Finding the share of As replaced by P at which TaAs (I4_1md) reaches a target Poisson's ratio

Calculations at the PBE level in the unnamed plane-wave code were used to locate the share of As replaced by P at which TaAs (I4_1md) attains a Poisson's ratio of 0.255, to within 0.001. Runs can be carried out only at 0, 25, 50, 75 and 100 %, with no intermediate settings.

The search starts at 75 % with a result of 0.252.

This falls below the target, so a second run at 25 % was needed to see which way to proceed, and it gives 0.259.

From a straight line through the last two points, the target should lie at roughly 54 %. The run at 50 %, the nearest setting available, yields 0.255.

The result lies close enough to 0.255 to fall within the tolerance, and no further runs are needed.